**Determination of the biaxial strain in the (0001) plane at which GeO2 (P3_121) attains a prescribed in-plane stress**

The aim is to find the biaxial strain in the (0001) plane that brings the in-plane stress of GeO2 (P3_121) to 1.2 GPa, within 0.2 GPa. This is done by a sequence of calculations with r2SCAN+D3(BJ) in the unnamed plane-wave code. The settings open to calculation are restricted to -3, -1.5, +1.5 and +3 %.

The search is begun at +3 %, where 2.1 GPa is obtained.

The value obtained so far is too high. Since more stretching needs more tensile stress, the next run is made at +1.5 %, which gives 1.1 GPa.

The deviation from the target of 1.2 GPa is within the tolerance, so the search stops here, after two runs in all.